Mg2ZnO3 (P-3m1): strain along [0001] under uniaxial stress required for a target maximum zone-centre phonon frequency without LO shift

The aim is the strain along [0001] under uniaxial stress that brings the maximum zone-centre phonon frequency without LO shift of Mg2ZnO3 (P-3m1) to 600 cm⁻¹, within 1 cm⁻¹. Calculations with SevenNet-0 in SevenNet answer this. The accessible settings are limited to -3, -2, -1 and 0 %.

The first run, at 0 %, gives 594 cm⁻¹. With the first run at an end of the range and its value too low, the remaining candidates all lie on one side. −2 % comes next and yields 600 cm⁻¹. The target of 600 cm⁻¹ is thus met within tolerance, after two runs.